Which share of N replaced by P brings the maximum gap near the Fermi level of TaNO (P2_1/c) to 2.16 eV, within 0.02 eV, was established by successive HSE06 calculations with the unnamed code. Only the settings 0, 4.17, 6.25 and 12.5 % can be examined, as the runs are restricted to these values.

The search begins at 6.25 %, where the value is 2.21 eV.

Since the value exceeds the target and one run gives no indication of direction, the next calculation is placed at 4.17 %, yielding 2.29 eV.

Reversing direction, the calculation at 12.5 % gives 2.17 eV.

That result falls within the tolerance, which brought the search to an end.